This section searches for the biaxial strain in the (0001) plane that brings the mean nearest-neighbour distance of WMoO4 (P-6m2) to 2.0475 Å, within 0.0010 Å. All runs use PBE+D3(BJ) in GPAW. We can only run the calculations at -1, 0, +1 and +2 %.

At +2 %, our first run yields 2.0562 Å. The current value is too high, and stretching a crystal usually moves its atoms apart. The next setting is therefore 0 %. It returns 2.0385 Å. From a linear estimate based on the last two runs, we expect the target near +1.0 %. We run at +1 %, the closest available setting, and obtain 2.0472 Å. This lies within the tolerance of the target, so the search ends after three runs.